Screening crystals that contain zirconium for a target volume per atom

Among 14 crystals that contain zirconium, one with a volume per atom of 22.982 Å³, within 0.500 Å³, is sought. Calculations with PBE+D3(BJ) in the unnamed plane-wave code are run one candidate at a time.

The following table lists the candidates with their mean atomic mass, known beforehand.

```
candidate  structure  mean atomic mass (u)
Zr3TiSe7S       P3m1                    76
ZrTe2           Pa-3                   115
ZrTiSe2S2      P-3m1                    60
ZrTiTeSe3         Pm                    84
ZrMoS4         P-6m2                    53
ZrZnBr2O2       P4mm                    58
ZrTe5           Cmcm                   122
Zr4Se3S5          Cm                    64
ZrVS4          P-6m2                    45
ZrW3Se8        P-6m2                   106
ZrHf2PtS8        P-1                    75
Zr3HfSe8       P-3m1                    90
Sr2ZrHfO6     P4/mmm                    54
Zr3TiSe8        Pmm2                    79
```

Earlier results for crystals that contain zirconium show a trend. Those with a higher mean atomic mass mostly have a larger volume per atom. We use this to guide the choice. The search begins with ZrHf2PtS8. Its volume per atom is 20.799 Å³. Too low. A crystal with a higher mean atomic mass is next. ZrTiTeSe3 has 84 u and gives 23.571 Å³. Joining the last two results by a straight line points to a mean atomic mass near 82 u. Zr3TiSe8 is nearest among those left, with 79 u, and gives 24.959 Å³. For Zr3TiSe8, the value moved away from the target. The rule of thumb fails here, and the mean atomic mass alone does not decide the result. The search continues. Since the value is too high, we move to a lower mean atomic mass. The candidate is Zr3TiSe7S (76 u), which gives 22.994 Å³. This crystal meets the target. The search took four runs.